For CuBr (zinc blende), which biaxial strain in the (111) plane gives a maximum zone-centre phonon frequency without LO shift of 122.9 cm⁻¹, within 1.0 cm⁻¹? We answer this with calculations in CP2K 2026.2, using PBE. Calculations can be run only at the following settings: -1, 0, +1 and +2 %.

Starting at 0 %, we obtain 125.7 cm⁻¹. Too high, then. Since one run alone does not indicate the direction, we make a second at +2 % and obtain 115.7 cm⁻¹. From the last two runs, a linear estimate places the target near +0.6 %. The run at +1 %, the nearest available, yields 119.9 cm⁻¹. Since 0 % and +1 % are adjacent settings whose results lie on opposite sides of 122.9 cm⁻¹, and neither is close enough, no setting satisfies the tolerance. The best available is 0 %, which gives 125.7 cm⁻¹. Linear interpolation suggests the target would lie at about +0.5 %.